Among 12 crystals that contain zinc, we look for one with a maximum zone-centre phonon frequency without LO shift of 415 cm⁻¹, to within 20 cm⁻¹. Each candidate is calculated in turn with LDA, using VASP. Before choosing, we list the mean nearest-neighbour distance of each candidate, which earlier calculations have already provided.

| candidate | structure | mean nearest-neighbour distance (Å) |
|---|---|---|
| ZnS | rock salt | 2.49 |
| Mg5ZnO6 | P-3m1 | 2.08 |
| Mg3ZnSe4 | P3m1 | 2.49 |
| ZnCdSeS | R3m | 2.38 |
| Na2Zn3Te4 | P-43m | 2.73 |
| Mg2ZnCdO4 | P4/mmm | 2.18 |
| LiZn | P4/mmm | 2.58 |
| ZnGeN2 | P3m1 | 1.86 |
| ZnCdTe2 | P-4m2 | 2.66 |
| MgZnO2 | R3m | 1.95 |
| LiZnAs | half-Heusler | 2.52 |
| Li6ZnCl8 | Fm-3m | 2.45 |

In earlier results for crystals that contain zinc, the mean nearest-neighbour distance and the maximum zone-centre phonon frequency without LO shift mostly move in opposite directions: a larger mean nearest-neighbour distance tends to come with a lower maximum zone-centre phonon frequency without LO shift. This informs which candidate we take. The search begins with Mg5ZnO6, whose maximum zone-centre phonon frequency without LO shift turns out to be 697 cm⁻¹. We are above the target, so we move to a larger mean nearest-neighbour distance and take Li6ZnCl8 (2.45 Å). The result is 417 cm⁻¹. That matches the target of 415 cm⁻¹, so this crystal is the one sought.